Matching a target effective hole mass within crystals that contain yttrium

The aim is to identify, among 12 crystals that contain yttrium, a crystal with an effective hole mass of 2.1 mₑ within 0.1 mₑ, calculating the effective hole mass of one candidate after another with GLLB-SC in GPAW. Before these calculations, each structure was relaxed with r2SCAN.

Values of the minimum direct gap from earlier calculations are available for all candidates and are shown below.

```json
[
  {"candidate": "Y2AlBN4", "structure": "Cm", "minimum direct gap (eV)": 4.1},
  {"candidate": "Y2Ti2O7", "structure": "C2/m", "minimum direct gap (eV)": 6.4},
  {"candidate": "Y2TaNbO8", "structure": "P2", "minimum direct gap (eV)": 6.3},
  {"candidate": "Y2Al3BN6", "structure": "Cm", "minimum direct gap (eV)": 4.2},
  {"candidate": "Y2O3", "structure": "P2_1/m", "minimum direct gap (eV)": 5.9},
  {"candidate": "YGaN2", "structure": "P-4m2", "minimum direct gap (eV)": 2.7},
  {"candidate": "YScIn2N4", "structure": "Cm", "minimum direct gap (eV)": 2.4},
  {"candidate": "YAgTeS", "structure": "Pmm2", "minimum direct gap (eV)": 1.4},
  {"candidate": "YTlS2", "structure": "R-3m", "minimum direct gap (eV)": 3.9},
  {"candidate": "YGaP2", "structure": "P-4m2", "minimum direct gap (eV)": 1.3},
  {"candidate": "KYSn2O6", "structure": "Amm2", "minimum direct gap (eV)": 4.2},
  {"candidate": "Y2CdS4", "structure": "spinel", "minimum direct gap (eV)": 2.5}
]
```

The choice is guided by earlier results for crystals that contain yttrium, in which the minimum direct gap and the effective hole mass mostly rise together.

Starting with Y2CdS4, the calculation gives 0.6 mₑ. Since the result lies below the target, the next candidate should have a larger minimum direct gap. The crystal Y2TaNbO8, with 6.3 eV, gives 2.0 mₑ. This meets the target of 2.1 mₑ within the tolerance, so this crystal is the match, after two runs.